### Which of the crystals of space group Imma has the maximum lasting d-shell moment we want

Here's the question. We have 11 crystals of space group Imma. Which one has a maximum lasting d-shell moment of 1.7 μB, within 0.1 μB? We calculate the maximum lasting d-shell moment with PBEsol+DMFT in w2dynamics 1.1.5 on the bands of Quantum ESPRESSO 7.5, one candidate at a time. One thing to know: the crystal structures came from an earlier relaxation with r2SCAN. The DMFT results are for the paramagnetic state at 600 K.

Each candidate has a known maximum instantaneous d-shell moment from earlier calculations. They are listed below.

```
candidate,max. instantaneous moment of a d shell (μB)
YFeCo,2.325
ScFeCo,2.147
AlCoGe,1.329
NiBiO3,1.386
TiMoN,1.734
VIr2W,1.827
WMoN,1.733
LaFeCo,2.439
TiAlCu,1.722
AlCuMo,1.787
VMoN,1.798
```

In crystals of space group Imma, earlier results link the two. A larger maximum instantaneous d-shell moment mostly means a larger maximum lasting d-shell moment. We let that steer the choice. The first run is VIr2W, and it gives 0.2 μB. That's below the target. We go for a larger maximum instantaneous d-shell moment: LaFeCo, with 2.439 μB. Result: 2.0 μB. From the last two points, a straight line gives a maximum instantaneous d-shell moment of roughly 2.337 μB. YFeCo is closest among the rest, at 2.325 μB. We get 1.7 μB. Good. This is the crystal we wanted.